We are looking among 8 films that contain phosphorus for one with an electron affinity of 4.22 eV, give or take 0.05 eV. Each candidate is calculated separately with LDA in Quantum ESPRESSO 7.5. The crystal structures were relaxed beforehand with r2SCAN, a different method from the one used here. The table shows the band gap of every candidate, taken from earlier calculations.

```
candidate,crystal structure,film,band gap (eV)
AlInAsP(11-20),P3m1,8.2 Å,1.6
Al3AsPN(11-20),P3m1,7.3 Å,1.2
BP(110),zinc blende,9.6 Å,0.4
AlIn2SbP2(010),Imm2,10.7 Å,0.4
AlInSbP(11-20),R3m,10.7 Å,0.7
CaCuP(11-20),P6_3/mmc,8.0 Å,0.7
Al3As2P(010),Imm2,6.0 Å,0.5
AlSiP3(001),Pnma,12.1 Å,0.4
```

Among films that contain phosphorus, a larger band gap has mostly gone with a smaller electron affinity in earlier results. That guides which candidate we try.

Starting with AlInSbP(11-20), we get 4.48 eV. Above the target, so a larger band gap is next: Al3AsPN(11-20) with 1.2 eV. Result: 4.25 eV. That is close enough to 4.22 eV. This crystal is the answer, and the search took two runs.